We want to find the strain along [1-100] under uniaxial stress at which B (R-3m) has a volume per atom of 7.31 Å³, within 0.01 Å³. To find it, we use calculations with r2SCAN, carried out in VASP. Calculations are available only at the following settings: -0.75, 0, +0.75 and +1.5 %.

A first run at +0.75 % yields 7.27 Å³.

The value so far is too low. Since stretching a crystal usually gives it more volume, the next setting should lie on the side this indicates, so we try +1.5 %. It gives 7.31 Å³. That is close enough to 7.31 Å³, and the search stops after two runs.